I now ask what strain along [0001] under uniaxial stress brings the mean nearest-neighbour distance of GaInAsN (P3m1) to 2.1354 Å, allowing a tolerance of 0.0006 Å. To find out, I carried out a series of PET-MAD-S 1.6 calculations in UPET 0.3.1. The available data are limited to the settings 0, +1, +2 and +3 %.

I started the search at 0 %, where the value comes out as 2.1317 Å. The search has so far produced a value that is too low. As stretching a crystal usually moves its atoms apart, the setting to try next is +1 %. Its result is 2.1357 Å. This meets the target of 2.1354 Å within the tolerance, which concludes the search. If I interpolate between the runs, the value 2.1354 Å itself corresponds to about +0.93 %.